**A search through films with (10-10) faces for a given surface energy**

This search covers 12 films with (10-10) faces. The goal is a surface energy of 2.06 J/m², within 0.08 J/m². Candidates are calculated one at a time with PBE in VASP. The table below lists the mean nearest-neighbour distance of each candidate from earlier calculations.

```
candidate	crystal structure	film	mean nearest-neighbour distance (Å)
PtSb2(10-10)	P-3m1	3.5 Å	2.62
TaSiC2(10-10)	P6_3mc	13.9 Å	1.94
Mg3Te2Se(10-10)	P6_3mc	7.8 Å	2.65
Hf2TiN3(10-10)	P-3m1	5.5 Å	2.03
VWN2(10-10)	P-3m1	4.9 Å	2.04
PdSb(10-10)	NiAs type	10.7 Å	2.72
Na2AgSn(10-10)	P6_3/mmc	8.4 Å	3.00
Hf2NbN3(10-10)	P-3m1	8.3 Å	2.12
NiAgSn2(10-10)	P-3m1	10.8 Å	2.63
Al(10-10)	P6_3/mmc	12.4 Å	2.82
NiPd(10-10)	R-3m	5.4 Å	2.52
ZrN(10-10)	NiAs type	8.3 Å	2.24
```

We know something about films with (10-10) faces from earlier results. When their mean nearest-neighbour distance rises, their surface energy mostly falls. So a candidate with a larger mean nearest-neighbour distance likely has a lower surface energy.

1. We start with Na2AgSn(10-10). The result is 0.53 J/m².
2. The result is below the target. The next candidate should have a smaller mean nearest-neighbour distance. We take ZrN(10-10), whose mean nearest-neighbour distance is 2.24 Å. It gives 2.02 J/m².

This crystal meets the tolerance. The search ends after two runs.